Biaxial strain in the (001) plane as a means of setting the density of ZrTiPb2O6 (P4mm)

This study seeks the biaxial strain in the (001) plane that brings the density of ZrTiPb2O6 (P4mm) to 7.90 g/cm³, within 0.01 g/cm³, by means of PBEsol calculations with VASP 6.6.1. Runs could be performed exclusively at 0, +0.8, +1.6 and +2.4 %, and no intermediate settings were considered.

The search starts at +1.6 % and returns 7.96 g/cm³.

The value obtained so far is too high. Since stretching a crystal usually lowers its density, the next run used +2.4 %, which gave 7.90 g/cm³. The value thus meets the target of 7.90 g/cm³ within the stated tolerance, and the search ends here after two runs.